Finding the pressure at which HfTi4N5 (Immm) reaches a given lattice parameter b

Using MACE 0.3.16 and MACE-MPA-0, we sought the pressure at which the lattice parameter b of HfTi4N5 (Immm) comes to 4.3111 Å, with a tolerance of 0.0020 Å. The calculations are limited to 0, 2, 4 and 8 GPa.

At 2 GPa, the starting value is 4.3002 Å. 0 GPa is run next, because the value is too low and pressure usually shortens the lattice parameters. It gives 4.3110 Å. The target, 4.3111 Å, is met within tolerance, and the search ends.